**Finding the biaxial strain in the (11-20) plane at which GePb (wurtzite) reaches a target density**

The question here is at which biaxial strain in the (11-20) plane the density of GePb (wurtzite) reaches 7.44 g/cm³, within 0.01 g/cm³. Calculations with r2SCAN in GPAW are used to answer it. Only the settings -0.75, 0, +0.75 and +1.5 % were available for the runs.

First, 0 % is tried, giving 7.36 g/cm³. It is known that stretching a crystal usually lowers its density. With the present value too low, the next run therefore uses -0.75 %, which yields 7.44 g/cm³. With this value inside the tolerance, the search is complete after two runs.